Problem: at which strain along [001] under uniaxial stress does the volume per atom of TiNbN2 (P4/mmm) reach 10.20 Å³, within 0.01 Å³? I answer this with rev-vdW-DF2 calculations in CP2K 2026.2. Runs are only possible at -0.5, 0, +0.5 and +1 %.

I start at 0 %, which gives 10.24 Å³. With the value too high, I use the fact that stretching a crystal usually gives it more volume and pick −0.5 % next. This gives 10.20 Å³. This is within the tolerance, so the search ends here after two runs.